# Finding the biaxial strain in the (10-10) plane that gives HfGaCo (P-62m) a target mean nearest-neighbour distance

The target is a mean nearest-neighbour distance of 2.45 Å (within 0.01 Å) for HfGaCo (P-62m). Calculations with PBEsol in GPAW 26.7.0 locate the required biaxial strain in the (10-10) plane. The accessible settings are limited to -4.5, -3, -1.5 and 0 %.

We start at 0 % and obtain 2.54 Å.
Because stretching a crystal usually moves its atoms apart, a result that is too high points to −1.5 % as the next setting. This run gives 2.52 Å.
Moving further in the same direction, we run at −4.5 % and obtain 2.45 Å.
The result agrees with the target of 2.45 Å within the tolerance, and the search is complete.